Using PBE in CP2K, we searched for the biaxial strain in the (010) plane at which GeSn2Pb3 (Imm2) has a volume per atom of 39.9 Å³, within 0.1 Å³. Only 0, +1.5, +3 and +4.5 % are available as settings for the runs.

Starting at 0 %, we obtain 38.3 Å³.

It is known that stretching a crystal usually gives it more volume. The result so far was too low, so the next setting was +3 %. This gave 39.9 Å³. This meets the target within the tolerance. The search required two runs.